This section reports on a search among 14 crystals that contain cadmium for one with a formation energy of −0.43 eV/atom, with a tolerance of 0.03 eV/atom. Each candidate is calculated in turn with LDA in CP2K. The table below records the mean nearest-neighbour distance of the candidates, taken from earlier calculations.

| candidate | structure | mean nearest-neighbour distance (Å) |
|---|---|---|
| Cd3HgSe4 | R3m | 2.6181 |
| ZnCdTe2 | P3m1 | 2.6609 |
| AlCd | CsCl type | 2.9308 |
| CdS | zinc blende | 2.5121 |
| HgCdSe2 | Cm | 2.6202 |
| CdSnS2 | P4/mmm | 2.7617 |
| Cd3Se2S | P-3m1 | 2.7519 |
| Cd4TeSeS2 | P4mm | 2.6614 |
| ZnCd2Br4F2 | Pmmm | 2.3141 |
| In2CdS4 | spinel | 2.5392 |
| Zn3CdSe3S | R3m | 2.3883 |
| MgZnCd2S4 | R3m | 2.4056 |
| CdGeP2 | I-42d | 2.3647 |
| ZrCd2 | cubic Laves | 2.9356 |

Within crystals that contain cadmium, earlier results suggest that the formation energy is mostly higher where the mean nearest-neighbour distance is larger. The candidates are chosen with this in mind.

The search started from MgZnCd2S4, for which the calculated formation energy is −0.91 eV/atom.

Because the result is too low, a candidate with a larger mean nearest-neighbour distance followed, namely ZnCdTe2 with 2.6609 Å. The calculated value is −0.37 eV/atom.

Joining the last two results by a straight line gives a mean nearest-neighbour distance of about 2.6325 Å for the target. Among those left, HgCdSe2 (2.6202 Å) is nearest, and its result was −0.36 eV/atom.

The outcome for HgCdSe2 departs from the rule of thumb, as it moved away from the target. This shows that mean nearest-neighbour distance alone does not decide the matter. The search goes on. As the value is too high, the search moved to a smaller mean nearest-neighbour distance, taking In2CdS4 (2.5392 Å). The outcome was −0.73 eV/atom.

A straight line through the last two results places the target at a mean nearest-neighbour distance of about 2.6049 Å. Of the remaining candidates, Cd3HgSe4 comes nearest, at 2.6181 Å, and it gave −0.45 eV/atom.

This identifies the crystal sought, and no further candidates need to be examined.